**A screen of crystals of three elements for a chosen maximum zone-centre phonon frequency without LO shift**

Among 11 crystals of three elements, we look for a maximum zone-centre phonon frequency without LO shift of 556 cm⁻¹ within 20 cm⁻¹. Candidates are run one after another with r2SCAN in VASP 6.6.1.

The table below lists the mean atomic mass of each candidate, which is already known.

\begin{tabular}{lr}
\hline
candidate & mean atomic mass (u) \\
\hline
Al2NiRh (P4/mmm) & 53.89 \\
TiNbRu2 (Heusler) & 85.73 \\
AlIn3N4 (Cmmm) & 53.43 \\
PbBrCl (Cmmm) & 107.52 \\
PbSnS2 (Pmm2) & 97.51 \\
BaCu2S2 (I4/mmm) & 65.71 \\
HgCdSe2 (R3m) & 117.74 \\
SiGe2Pb (P-4m2) & 95.14 \\
Pb4Se3S (P4/mmm) & 137.22 \\
FeRu2Bi (Heusler) & 116.74 \\
ZrHfC2 (P4/mmm) & 73.43 \\
\hline
\end{tabular}

Earlier results for crystals of three elements show that those with a higher mean atomic mass mostly have a lower maximum zone-centre phonon frequency without LO shift. This guides the choice of candidates.

A first run on Pb4Se3S yields 175 cm⁻¹. The value lies below the target. Next is ZrHfC2, whose mean atomic mass of 73.43 u is lower, and it gives 569 cm⁻¹. Here the search ends, since this is the crystal that was looked for.